Using r2SCAN in VASP, we search for the share of Ni replaced by Pd at which LaNi5 (P6/mmm) has a formation energy of −0.597 eV/atom, to within 0.020 eV/atom. Calculations are available only at 0, 20, 60, 80 and 100 %.

We begin at 20 %, which gives −0.341 eV/atom.

With the value too high and only one point available, the direction is unclear. A second run at 0 % gives −0.250 eV/atom.

A straight line through the last two runs reaches the target at about 76 %. The nearest available setting, 80 %, gives −0.553 eV/atom.

From the last two runs, a linear estimate puts the target at about 92 %. The closest available setting is 100 %, which gives −0.607 eV/atom.

This value falls within the tolerance, and no further runs are needed.